The basal-plane Drude plasma energy of Nb (bcc) is calculated at several values of biaxial strain in the (001) plane with PBEsol in GPAW 26.7.0, until it reaches 9.483 eV to within 0.020 eV. Runs can be carried out at -1.5, -0.75, +0.75 and +1.5 %, and nowhere in between.

At +1.5 %, the first calculation gives 9.153 eV.

A value below the target from the first run, taken at an end of the range, leaves only one direction open. Next in that direction is +0.75 %, with a result of 9.294 eV.

The last two runs, joined by a straight line, reach the target at approximately -0.26 %. The next run is therefore at -0.75 %, which gives 9.494 eV.

The run at -0.75 % gives 9.494 eV, which meets the target of 9.483 eV. This took three runs in all.